This page tracks a search for the biaxial strain in the (11-20) plane that brings the band gap of AlCuO2 (P6_3/mmc) to 2.27 eV within 0.02 eV, with each run done in VASP at the PBEsol+D3(BJ) level. These calculations start from structures that had already been relaxed with r2SCAN. Runs are only possible at the following settings: -3.6, -2.4, -1.2 and 0 %.

The first run, at 0 %, gives 1.96 eV. The first run used the setting at the very end of the range, and its result came out too low. That leaves only the settings on one side of it, so the next run used −2.4 %, which gave 2.22 eV.

The value changed the right way but fell short, so we push on to −3.6 %, which yields 2.28 eV. That is close enough to the target of 2.27 eV, and no further runs are needed.

Below, each run mentioned in the text appears once, in the same order as it was made.

| strain (%) | band gap (eV) |
|---|---|
| 0 | 1.96 |
| −2.4 | 2.22 |
| −3.6 | 2.28 |